For ScPb2SbO6 (P4/mmm), we look for the strain along [110] under uniaxial stress that gives a band gap of 2.244 eV within 0.008 eV. Each run is a calculation with optB88-vdW in SIESTA 5.4.2. The geometries entering these calculations come from an earlier relaxation with PBEsol. The setup permits calculations at -3, -2, -1 and 0 %, and no other values can be chosen.

The first run, at −2 %, gives 2.147 eV. Too low so far. To find out which way the value moves, we try −3 % and obtain 2.087 eV. According to a straight line through the last two points, the target lies at roughly −0.4 %. At 0 %, the nearest available setting, the value is 2.240 eV. This result lies within the tolerance of the target, and the search ends here.